I search for the strain along [0001] under uniaxial stress at which the minimum optical phonon frequency of ScInN2 (R-3m) comes to 113.0 cm⁻¹, accepting a deviation of 1.0 cm⁻¹. Each run is a MACE-MPA-0 calculation in MACE. I can only carry out calculations at -4.5, -3, -1.5 and 0 % and at no other setting.

At 0 % I obtain 93.1 cm⁻¹. I began with the setting at the end of the range. The value there is too low, so the remaining candidates all lie on one side, and I continue with -1.5 %, which gives 99.8 cm⁻¹. The straight line through the last two runs crosses the target at about -4.5 %. I therefore calculate at -4.5 %, the nearest setting, which yields 113.5 cm⁻¹. This satisfies the tolerance, so no further run is needed.